## Ge2Sb2Te5 (P-3m1): the biaxial strain in the (0001) plane at which a target density is reached

The question is at which biaxial strain in the (0001) plane the density of Ge2Sb2Te5 (P-3m1) reaches 6.152 g/cm³, within 0.007 g/cm³. It is answered by rev-vdW-DF2 calculations in VASP 6.6.1. Runs may be carried out at 0, +0.75, +1.5 and +2.25 %, and at no other settings.

The first run is made at 0 %, and 6.284 g/cm³ is obtained.
It is known that stretching a crystal usually lowers its density. With the current value too high, the search was therefore moved to +0.75 %, which gave 6.233 g/cm³.
The last two runs are joined by a straight line, which meets the target at about +1.94 %. The nearest setting, +2.25 %, gives 6.149 g/cm³.
With this, the target of 6.152 g/cm³ is met within the tolerance, and the search is ended.